Question: at which pressure does the change in volume per atom of GaIn3 (Cmmm) reach -5.42 %, within 0.20 %? I answer it with PBEsol calculations in the unnamed code. The settings available to me are 1, 2, 3 and 4 GPa, and no others.

At 1 GPa the first run gives -1.97 %. Result of the first run too high, and that run used the extreme setting at its end of the range. So I can only move one way. 2 GPa gives -3.73 %. The linear estimate from the last two runs is about 3.0 GPa. Nearest setting available: 3 GPa. Result: -5.33 %. This is close enough to -5.42 %, and the search ends.